## Determination of the biaxial strain in the (0001) plane that sets the density of Ba2Hf2P3Cl3 (P-6m2)

The task is to find the biaxial strain in the (0001) plane at which the density of Ba2Hf2P3Cl3 (P-6m2) reaches 6.226 g/cm³, within 0.020 g/cm³. This is determined by calculations with PET-OMAD-S in UPET. Only the settings -4.5, -3, -1.5 and 0 % can be run.

Run 1 at 0 % gives 5.828 g/cm³. The last value is too low. Because stretching a crystal usually lowers its density, the search moves to -1.5 %. The result there is 5.958 g/cm³. The linear estimate is -4.6 %. The next run is therefore at -4.5 %, and it gives 6.228 g/cm³. This is within the tolerance, and the search ends.

The table below gives the complete sequence of runs.

```
strain (%)  density (g/cm³)
0                     5.828
-1.5                  5.958
-4.5                  6.228
```